Finding the thickness of a film with (11-20) faces that gives Zn2CdHgS4 (P3m1) a chosen band gap

Using vdW-DF-cx in SIESTA, we look for the thickness of a film with (11-20) faces that brings the band gap of Zn2CdHgS4 (P3m1) to 1.904 eV, with a tolerance of 0.040 eV. The crystal structures had been relaxed beforehand with PBE. The available settings are limited to 4, 6, 8 and 10 Å.

We start at 10 Å and get 1.671 eV. The value from the first run, made at one end of the range of settings, is too low. The remaining candidates all lie on one side of it. Taking 6 Å next, we get 2.163 eV. Since the runs at 6 Å and 10 Å bracket the target, the next run is at 8 Å, in between. The result is 1.887 eV. The result falls within the tolerance, so the search is finished after three runs.

For reference, here are all of these runs again, in the order they were carried out.

```
thickness (Å)  band gap (eV)
10                     1.671
6                      2.163
8                      1.887
```